### Selection of a crystal with a specified minimum direct gap from crystals of space group Fm-3m

The question addressed was which of 9 crystals of space group Fm-3m attains a minimum direct gap of 7.218 eV, within 0.090 eV. The minimum direct gap was calculated successively for single candidates, using vdW-DF with SIESTA.

Values of volume per atom from earlier calculations are collected below for all candidates.

```
candidate  volume per atom (Å³)
Cs2PtF6                  20.515
Rb2PdBr6                 33.000
Rb2TeBr6                 36.727
Rb2SnBr6                 35.718
Ba3WO6                   18.422
Cs2PdF6                  20.504
Ba3WS6                   30.621
Rb2SiF6                  17.000
Cs2NiF6                  19.771
```

Earlier results for crystals of space group Fm-3m show that those with a larger volume per atom mostly have a smaller minimum direct gap. This is used to guide the choice of candidates. A first calculation for Ba3WO6 gave 2.627 eV. Since the last result was too low, a candidate with a smaller volume per atom was taken. For Rb2SiF6 (17.000 Å³), 7.167 eV was obtained. The target of 7.218 eV is thus met within the tolerance, and the search is concluded after two runs.